## Locating a target electron affinity among films with (11-20) faces that contain selenium

Among 10 films with (11-20) faces that contain selenium, the search is for one with an electron affinity of 3.73 eV within 0.03 eV, using PBEsol calculations in Quantum ESPRESSO, one candidate at a time. Listed below is the band gap of every candidate, as obtained in earlier calculations.

```
candidate          crystal structure   film  band gap (eV)
Zn3SeS2(11-20)                  P3m1  7.7 Å          2.255
CdHgSeS(11-20)                   R3m  4.2 Å          1.493
Pb5TeSe2S2(11-20)               R-3m  8.6 Å          1.075
Zn5SeS4(11-20)                   R3m  7.7 Å          2.437
SnPb4Se3S2(11-20)               R-3m  6.4 Å          0.161
MgZn3CdSe5(11-20)                R3m  4.1 Å          2.458
ZnAlAsSe(11-20)                  R3m  8.0 Å          1.733
Hg5Se2S3(11-20)                  R3m  8.5 Å          0.738
GeSn2Te2Se(11-20)               P3m1  6.4 Å          0.298
MgHgTeSe(11-20)                  R3m  4.4 Å          1.825
```

Earlier results for films with (11-20) faces that contain selenium show that those with a larger band gap mostly have a smaller electron affinity, and this guides the choice. Starting with ZnAlAsSe(11-20), the calculation gives 3.84 eV. Since the result is above the target, the next candidate has a larger band gap. The choice is MgHgTeSe(11-20) (1.825 eV), which gives 3.75 eV. Here the search stops, since this crystal meets the target within the tolerance.